## Finding the biaxial strain in the (001) plane at which Ca2In2O5 (Ima2) reaches a target strain normal to the plane

For Ca2In2O5 (Ima2), the aim is to find the biaxial strain in the (001) plane at which the strain normal to the plane comes to −0.695 %, within 0.070 %, using MACE-MPA-0 calculations in MACE 0.3.16. Only the settings -1, -0.5, +0.5 and +1 % were available for the runs.

With −0.5 % as the first setting, the result is 0.330 %. It is known that a crystal that is stretched in a plane usually gets thinner across it. With the present value too high, the next run therefore uses +0.5 %, which yields −0.329 %. A straight line through the last two runs reaches the target at about +1.06 %. The nearest available setting is +1 %, and it gives −0.646 %. The tolerance is satisfied at this point, which concludes the search.